To find the biaxial strain in the (0001) plane at which Cd2SeS (P3m1) has a density of 5.227 g/cm³ (within 0.006 g/cm³), calculations were run with PBEsol using VASP. Within this data set, results can only be looked up at 0, +0.75, +1.5 and +2.25 %.

A first run is made at 0 %. It gives 5.264 g/cm³.
At this point the value is too high. The search continues on the side given by the fact that stretching a crystal usually lowers its density, which leads to +0.75 % and a result of 5.223 g/cm³.
That lies close enough to the target of 5.227 g/cm³, so no further runs are needed.
An interpolation between the runs puts the setting for exactly 5.227 g/cm³ at about +0.677 %.